Reaching a target maximum zone-centre phonon frequency without LO shift in Li3N (P6/mmm) by varying the biaxial strain in the (0001) plane

We want the biaxial strain in the (0001) plane at which Li3N (P6/mmm) has a maximum zone-centre phonon frequency without LO shift of 697.4 cm⁻¹. A deviation of up to 1.0 cm⁻¹ is acceptable. The calculations use PBEsol in VASP 6.6.1. Only the settings -2.4, -1.2, 0, +1.2 and +2.4 % are open to us.

We begin at -1.2 %. The result is 682.2 cm⁻¹.

This value is too low. One run does not show which way to go. So a second run is made at 0 %, and it gives 687.4 cm⁻¹.

The last two runs define a straight line. That line hits the target at roughly +2.3 %. The run at +2.4 %, the nearest setting, gives 698.0 cm⁻¹.

This falls within the tolerance. No further runs are needed.